The task is to find the strain along [010] under uniaxial stress at which the density of ScInN2 (Cm) reaches 6.679 g/cm³, within 0.006 g/cm³. Calculations with PET-MAD-S 1.6+D3(BJ) in UPET 0.3.1 answer this. Calculations are available only at -2.25, -1.5, -0.75 and 0 %.

The starting point is 0 %. There the value is 6.611 g/cm³. A result that is too low calls for a change of setting. The change is chosen because stretching a crystal usually lowers its density. -1.5 % is taken next. It yields 6.668 g/cm³.

The value moved toward the target but did not reach it. A run further on, at -2.25 %, gives 6.696 g/cm³. The target is 6.679 g/cm³. It lies between the results of -2.25 % and -1.5 %, which are next to each other. Neither is close enough. The best available setting is -1.5 %, giving 6.668 g/cm³. Interpolating between the two gives about -1.79 %.